Target: a density of states near the Fermi level of 0.4 states/eV per atom ± 0.1 states/eV per atom, among 13 crystals that contain iron. Each density of states near the Fermi level is calculated individually with PBE in GPAW.

For all candidates, the mean atomic mass is known in advance:

| candidate | mean atomic mass (u) |
|---|---|
| FeCo3Ni3Pd (P4mm) | 64.4 |
| GaFe2B2 (Cmmm) | 40.6 |
| Y2AlFeO6 (Fm-3m) | 35.7 |
| ZrFe2Si2 (I4/mmm) | 51.8 |
| Fe2PdRu (P4/mmm) | 79.8 |
| FePd (R-3m) | 81.1 |
| Fe3Co2Pt (Cmmm) | 80.1 |
| FeNi2TeO6 (R3) | 39.7 |
| Fe3NiC4 (Cm) | 34.3 |
| Mn3Fe5 (Im-3m) | 55.5 |
| YFeTe3 (cubic perovskite) | 105.5 |
| ZnFePBr (Cm) | 58.0 |
| Fe7Co (Im-3m) | 56.2 |

Earlier results for crystals that contain iron show that those with a higher mean atomic mass mostly have a higher density of states near the Fermi level. This guides the choice of the next candidate. The search begins with Fe7Co, whose density of states near the Fermi level is 0.8 states/eV per atom. Above the target, so the search turns to a lower mean atomic mass. Y2AlFeO6, at 35.7 u, yields 0.4 states/eV per atom. This is the crystal the search was looking for.